Which of 11 crystals of space group C222 has a Debye temperature of 695.7 K, within 10.0 K? The Debye temperature is calculated for one candidate at a time with PBEsol in VASP. Values of the volume per atom are already available for all candidates from earlier calculations and are summarized in the following table.

| candidate | volume per atom (Å³) |
|---|---|
| Ti2NbGe6 | 15.59 |
| NbW2Si6 | 13.64 |
| Al2Ga4P3N3 | 15.02 |
| Al2SbAs | 25.93 |
| W2MoSi6 | 13.30 |
| Zr3HfO8 | 14.11 |
| Al4GaInAs6 | 23.67 |
| Cr2WSi6 | 12.26 |
| ZrHf2O6 | 24.58 |
| Ti2VGe6 | 15.04 |
| NbMo2Si6 | 13.60 |

Earlier results for crystals of space group C222 show that those with a larger volume per atom mostly have a lower Debye temperature. This tendency guides the choice among the candidates.

For Zr3HfO8, the first candidate, the Debye temperature comes out as 372.7 K. With the result below the target, we continue with Cr2WSi6, whose volume per atom is smaller at 12.26 Å³. It gives 689.5 K. The result for Cr2WSi6, 689.5 K, is within the tolerance, which completes the search after two runs.